# Pressure required for a given volume per atom in In3Cu2 (C2/m)

Calculations (PET-MAD-S 1.6, UPET 0.3.1) are used to find at which pressure the volume per atom of In3Cu2 (C2/m) equals 17.79 Å³, to within 0.09 Å³. No settings other than 0, 2.5, 5 and 7.5 GPa can be run.

Run 1, at 0 GPa: 19.17 Å³. The value so far is too high. Since pressure lowers the volume per atom, the next setting was taken on the side this indicates: 5 GPa, which gave 17.96 Å³. The value moved toward the target without reaching it. At 7.5 GPa, further along, 17.51 Å³ is obtained. The results for the neighbouring settings 5 GPa and 7.5 GPa enclose the target of 17.79 Å³, but neither lies within the tolerance, so no suitable setting was found. The nearer of the two is 5 GPa, which gave 17.96 Å³. Interpolating linearly, the target is reached at about 5.9 GPa.